## Screening crystals that contain copper by effective electron mass

Among 12 crystals that contain copper, we look for an effective electron mass of 1.1 mₑ within 0.1 mₑ, computing each candidate with PBEsol in GPAW 26.7.0.

Earlier calculations give the band gap for every candidate, as the following table shows.

```
candidate           band gap (eV)
Cs2CuBiF6 (Fm-3m)            1.11
Mg2InCuS4 (I-42m)            1.14
CuH (wurtzite)               0.58
AlGaCu2Te2Se2 (C2)           0.42
TiZnCu2S4 (I-42m)            0.60
LiIn2CuSe4 (I-4)             0.46
CuBr (zinc blende)           0.40
KCuH2O2 (Pm)                 0.55
Sr2Cu2SeSF2 (P4mm)           1.48
YCu3Bi2O6 (C2/m)             1.61
TaCu3Se4 (P-43m)             1.54
ScAlCu2O4 (P-3m1)            1.85
```

Earlier results for crystals that contain copper show that those with a larger band gap mostly have a larger effective electron mass. This guides the choice of the next candidate.

Candidate one is AlGaCu2Te2Se2, which yields 0.1 mₑ. To raise the result, we pick Sr2Cu2SeSF2, whose band gap is larger at 1.48 eV. The calculation gives 0.3 mₑ. Since the result is too low, we go to a larger band gap: YCu3Bi2O6, at 1.61 eV, gives 1.7 mₑ. A straight line through the last two results puts the target at a band gap of about 1.55 eV. Among the remaining candidates TaCu3Se4 comes nearest (1.54 eV), and it gives 1.1 mₑ. This crystal is the one the search looks for, and the search ends after four runs.